In this example we had 13 crystals of three elements and wanted to find one with a band gap of 1.05 eV, within 0.20 eV. We calculated the band gap with LDA in GPAW, one candidate at a time. As a first step, done beforehand, the crystal structures had been relaxed with PBEsol.

To guide the search, we used the mean atomic mass, which was already known for all candidates. The table below gives it.

| candidate | mean atomic mass (u) |
|---|---|
| Ga3InO6 (R3) | 42.00 |
| Cd2PbS3 (Cmmm) | 88.03 |
| YScF6 (Fm-3m) | 30.98 |
| CsPt2Se3 (R-3m) | 126.66 |
| GaB3As4 (P3m1) | 50.23 |
| CuAsS2 (R3m) | 50.65 |
| Pt2NCl (P-4m2) | 109.90 |
| HfSi3O8 (Fmm2) | 32.56 |
| NbCuO3 (C2/m) | 40.89 |
| Ga3SbN4 (P-43m) | 48.37 |
| FeCoNi (I4mm) | 57.82 |
| ZnSnO3 (R-3) | 46.42 |
| Pb2SeS (P2/m) | 131.36 |

We used a trend seen in earlier results for crystals of three elements: those with a higher mean atomic mass mostly had a smaller band gap. This guided which candidate we picked.

As the first candidate we took YScF6. The result was 6.55 eV. This was too high, so next we chose a crystal with a higher mean atomic mass: CsPt2Se3, whose mean atomic mass is 126.66 u. It gave 0.95 eV. Since this matched the target of 1.05 eV closely enough, we had found the crystal we wanted.